The task is to tune the biaxial strain in the (010) plane for MgCd2Sn2S5 (Imm2) until its density is 4.890 g/cm³, give or take 0.008 g/cm³. Each run is a PET-OMat-S calculation in UPET. Runs are possible only at -0.8, 0, +0.8 and +1.6 %.

The search begins at +0.8 %, where the value is 4.833 g/cm³.

The value so far is too low. Since stretching a crystal usually lowers its density, the next setting is -0.8 %. It gives 4.942 g/cm³.

The last two runs define a straight line. It meets the target at roughly -0.04 %. At 0 %, the nearest setting, we get 4.886 g/cm³.

This is within the tolerance. The search ends after three runs.